Tuning the uniaxial stress of TaNb3O8 (C2/m) by strain along [100] under uniaxial stress

This memo records a search for the strain along [100] under uniaxial stress at which TaNb3O8 (C2/m) reaches a uniaxial stress of 1.2 GPa, give or take 0.3 GPa. All runs use MACE-MPA-0 in MACE 0.3.16. My runs are limited to -2, -1, +1 and +2 %.

The first run, at +2 %, gives 2.8 GPa. The value so far is too high. Since more stretching needs more tensile stress, I moved to -1 %, which gave -1.3 GPa.

A linear estimate from the last two points puts the target near +0.8 %. I ran the closest setting, +1 %, and got 1.4 GPa. That meets the target within tolerance. I ended the search after three runs.